## Which share of Te replaced by S gives Ga2TeSe (single layer) the wanted band gap

The band gap of Ga2TeSe (single layer) should come to 2.019 eV, within 0.040 eV. The question is which share of Te replaced by S achieves this, and PBE calculations in VASP 6.6.1 settle it. Runs were possible at a fixed set of values, namely 0, 33.3, 66.7 and 100 %.

A first run at 0 % returns 1.207 eV. Starting at one end of the range gave a value below the target. The search can now only go in one direction. It continues with 66.7 %. The result there is 1.945 eV. The value moved toward the target but did not reach it. The next run, at 100 %, goes further. It gives 2.034 eV. That is within the tolerance, so the search ends here.